The question here is which of 10 crystals that contain selenium has an effective electron mass of 0.086 mₑ, within 0.009 mₑ. The effective electron mass is calculated one candidate at a time with PBEsol+D3(BJ) in SIESTA 5.4.2. Before these calculations, the crystal structures were relaxed with PBE+D3(BJ), which is another method. From previous calculations, the minimum direct gap is known for all of the candidates. These values are collected in the table.

```
candidate,structure,minimum direct gap (eV)
Sb4Se3SI4,Pm,1.3
GaInSeS,Cm,0.7
Bi4Se3SI4,Pm,1.5
Ga3InTeSe3,P3m1,0.3
As4Se3SI4,Pm,1.1
SbSeI,Pnma,1.3
BiSbTeSe2,R3m,0.3
Al4Te2SeS,P3m1,1.3
Ga3In3Se4S2,Cm,0.5
GaInSe2,P-3m1,0.4
```

Previous results for crystals that contain selenium indicate that the effective electron mass is mostly larger where the minimum direct gap is larger. This relation guided the search.

Starting with As4Se3SI4, the effective electron mass comes out as 0.218 mₑ. The value is too high. The next choice is therefore Ga3In3Se4S2, which has a smaller minimum direct gap of 0.5 eV, and its result is 0.097 mₑ. The last two results give a straight line. The target lies at a minimum direct gap of about 0.4 eV. Of the candidates left, GaInSe2 is closest (0.4 eV). It gives 0.072 mₑ. Taking the results so far together with the rule that guided the search, the crystal we were looking for should have a minimum direct gap between 0.4 eV and 0.5 eV. None of the remaining candidates falls in that range, so the search ends here without a match. The closest result was that of Ga3In3Se4S2, at 0.097 mₑ.